### Finding the strain along [0001] under uniaxial stress that gives BN (P6_3/mmc) a target volume per atom

The question here is at which strain along [0001] under uniaxial stress the volume per atom of BN (P6_3/mmc) reaches 8.79 Å³, within 0.01 Å³, and we answer it with rev-vdW-DF2 calculations in VASP. The settings open to us are -2.4, -1.6, -0.8 and 0 %, and no runs are possible in between.

The first run, at 0 %, gives 8.93 Å³. Our current value is too high. Physics points the way here: stretching a crystal usually gives it more volume. Following that, we moved to -1.6 % and obtained 8.79 Å³. The result is within the tolerance, which completes the search after two runs.